# Selecting from crystals of two elements a crystal with a chosen minimum direct gap

Which of 12 crystals of two elements reaches a minimum direct gap of 2.963 eV, within 0.200 eV, is settled by calculation. With WC in SIESTA, the candidates are treated one at a time. Before these calculations were made, the structures were relaxed with PBEsol, a different method. What we know in advance is the mean atomic mass of each candidate, shown in the table below.

```
candidate,structure,mean atomic mass (u)
Al2O3,R-3c,20.4
Si3N4,P31c,20.0
TiO2,I4_1/amd,26.6
Ta2O5,Pmmn,63.1
Bi2O3,P31c,93.2
La2O3,P-3m1,65.2
SiO2,I-4m2,20.0
ZnS,NiAs type,48.7
Ga2O3,R-3c,37.5
In2O3,R-3c,55.5
AlAs,wurtzite,51.0
SnC,zinc blende,65.4
```

In earlier results for crystals of two elements, the crystals whose mean atomic mass is higher mostly have a minimum direct gap that is smaller. This trend guides the choice. For Ta2O5, the first candidate, the calculation gives a minimum direct gap of 2.657 eV. To bring the value up, we move to a lower mean atomic mass and take In2O3, at 55.5 u. The calculation gives 1.121 eV. With In2O3 the value moved the wrong way. The mean atomic mass guides the search, but it does not decide everything, and we carry on. Since the value is too low, the next candidate is Ga2O3, with a lower mean atomic mass of 37.5 u. Its result is 2.845 eV. Ga2O3 meets the target with 2.845 eV, after three runs.